We want the minimum direct gap of As2S3 (single layer) to be 2.16 eV, within 0.01 eV, and vary the strain along the line at right angles to a shortest lattice vector under uniaxial stress to get there. The calculations use PBEsol in VASP. Possible runs are restricted to the settings -2, -1, 0, +1 and +2 %.

We start at +2 % and obtain 2.13 eV. First run: extreme setting, value too low. Only the settings on one side remain, so 0 % comes next. Result: 2.18 eV. From the last two results, a straight line meets the target at roughly +0.8 %. The run at +1 %, the closest available, gives 2.16 eV. This is within the tolerance, so the search stops here.